The aim is to find the pressure at which the volume per atom of TlAuPd2 (P4_2/mmc) equals 17.21 Å³ to within 0.03 Å³. I use r2SCAN calculations carried out with VASP. I could only run calculations at 0, 2, 4 and 6 GPa, so the answer is restricted to these settings.

The initial run at 4 GPa gives a value of 16.98 Å³.

At this point my result was too low. It is known that pressure lowers the volume per atom, so the next setting I chose was 0 GPa, and it yielded 17.45 Å³.

A linear estimate from the last two points gives about 2.0 GPa. I therefore run at 2 GPa, the nearest available setting, and get 17.20 Å³.

The result agrees with 17.21 Å³ within the tolerance, which concluded the search. In total I made three runs.